At which biaxial strain in the (0001) plane does Al5GaAs3P3 (P3m1) have a volume per atom of 21.41 Å³, within 0.06 Å³? We answer this question with LDA calculations in CP2K. The calculations are possible at -2, -1, 0, +1 and +2 % and at no other setting.

The first run, at 0 %, gives 21.10 Å³. So far the result is too low. We know that stretching a crystal usually gives it more volume. This points to +1 %, which yields 21.41 Å³. This meets the target of 21.41 Å³ within the tolerance, and the search finishes after two runs.